We looked among 8 films with (001) faces that contain nitrogen for one whose ionisation energy came to 3.633 eV, within 0.080 eV, calculating one candidate after another with r2SCAN in VASP 6.6.1. The structures used here had first been relaxed with PBE. Previous calculations supplied the starting point, namely the band gap of each candidate, listed here.

| candidate | crystal structure | film | band gap (eV) |
|---|---|---|---|
| Ta3N5(001) | Cmcm | 5.2 Å | 1.1 |
| Sc2InN3(001) | – | 14 Å, In at the surface | 0.6 |
| ScN(001) | rock salt | 9.0 Å | 0.5 |
| Sc2AlN3(001) | I4/mmm | 19.6 Å | 0.5 |
| MgTiN2(001) | Pnma | 3.6 Å | 2.2 |
| TaNO(001) | P2_1/c | 10.3 Å | 2.2 |
| YN(001) | rock salt | 14.7 Å | 0.6 |
| LuN(001) | rock salt | 11.8 Å | 0.6 |

The choice of candidates drew on a pattern seen earlier in films with (001) faces that contain nitrogen: where the band gap was larger, the ionisation energy was mostly higher as well.

First came MgTiN2(001), and its ionisation energy turned out to be 4.816 eV. Too high, and the search moved to a smaller band gap, choosing Ta3N5(001) (1.1 eV), which gave 5.440 eV. With Ta3N5(001), the result drifted away from the target, showing that the band gap was not the whole story. The search carried on. Since the value was above the target, ScN(001) was tried next, with a smaller band gap of 0.5 eV. The result was 3.679 eV. This crystal met the target, and the search ended there.